### Determination of the biaxial strain in the (0001) plane that gives HgSe (P3_221) a prescribed volume per atom

Calculations with PBE+D3(BJ) in GPAW 26.7.0 are used to find the biaxial strain in the (0001) plane at which the volume per atom of HgSe (P3_221) comes to 26.00 Å³, allowing a deviation of 0.03 Å³. The available settings are restricted to -1, -0.5, 0, +0.5 and +1 %, and no intermediate values can be computed.

Starting at 0 %, one obtains 25.69 Å³. The value obtained so far is too low. Since stretching a crystal usually gives it more volume, the next run is made at +1 %, which gives 25.98 Å³. The result is thus close enough to the target, and the search is complete after two runs.